### A search of crystals that contain molybdenum by density of states near the Fermi level

The question is which of 10 crystals that contain molybdenum has a density of states near the Fermi level of 0.523 states/eV per atom, within 0.010 states/eV per atom. I calculated the density of states near the Fermi level for one candidate at a time, with LDA in GPAW. Before these calculations, the structures were relaxed with PBEsol.

The candidates and their known mean atomic mass:

| candidate | mean atomic mass (u) |
|---|---|
| WMoN2 (Pmm2) | 77 |
| WMo (Cmme) | 140 |
| TaMoC2 (P4/mmm) | 75 |
| NbMoN2 (Pmm2) | 54 |
| CoMoSi (half-Heusler) | 61 |
| ReMoO6 (P4mm) | 47 |
| Sr2TiMoO6 (I4/m) | 42 |
| WMoN2 (Imm2) | 77 |
| WMo (Cmmm) | 140 |
| Mo2AlC (P6_3/mmc) | 58 |

Earlier results tell us something about crystals that contain molybdenum. When the mean atomic mass is higher, the density of states near the Fermi level is mostly higher too. I relied on that.

The first candidate is TaMoC2. Its density of states near the Fermi level comes out as 0.456 states/eV per atom. That is too low. So the next candidate has a higher mean atomic mass: WMoN2 (Pmm2), at 77 u. It gives 0.516 states/eV per atom. That matches the target of 0.523 states/eV per atom. The search ends with this crystal, after two runs.